Screening crystals of space group I4/mmm for a specified Debye temperature

Calculations with PET-OMat-S in UPET 0.3.1 were used to find, among 12 crystals of space group I4/mmm, one whose Debye temperature is 155 K, within 10 K. One candidate was calculated at a time.

Earlier calculations have already provided the volume per atom of every candidate. These values are listed here:

```
candidate   volume per atom (Å³)
BaLi2Se2                   23.46
FeP                        12.21
Cu8Ru                      12.14
MnPt4                      15.20
Fe2CoCu                    11.51
TaAl2Ni                    14.85
ZnPb2Te2Se                 31.91
MnFe3Pd4                   14.10
Ti2NiSi6                   15.29
Ti2VN3                      9.36
Al2NiPt5                   14.51
NiCuSn                     15.03
```

For crystals of space group I4/mmm, a larger volume per atom has been found in earlier results to go mostly with a lower Debye temperature. The choice was guided by this. The first calculation was done for TaAl2Ni and gave a Debye temperature of 251 K. To bring the result down, Ti2NiSi6 was taken next, as its volume per atom of 15.29 Å³ is larger. It gave 618 K. Against the rule of thumb, Ti2NiSi6 took the result further from the target. Evidently the volume per atom is not the only thing that matters, and the search went on. To bring the result down, ZnPb2Te2Se was taken next, as its volume per atom of 31.91 Å³ is larger. It gave 150 K. The tolerance is met, so this is the crystal that was being looked for.